# Gd2MnAlO6 (R-3): setting the lattice parameter c by varying the pressure

The aim is to find the pressure that brings the lattice parameter c of Gd2MnAlO6 (R-3) to 12.77 Å, with a tolerance of 0.02 Å. Runs were done with PBE in VASP 6.6.1. Only a fixed set of settings can be used for the runs, namely 0, 4, 8 and 16 GPa.

A first calculation was made at 0 GPa, giving 12.98 Å.

The value so far is too high. Since pressure usually shortens the lattice parameters, the next run uses 4 GPa, which gives 12.86 Å.

From a straight line through the two most recent results, the target should be met near 7.0 GPa. The run was made at 8 GPa, the nearest possible setting, giving 12.76 Å.

The target of 12.77 Å is thus met within tolerance, and the search stops here.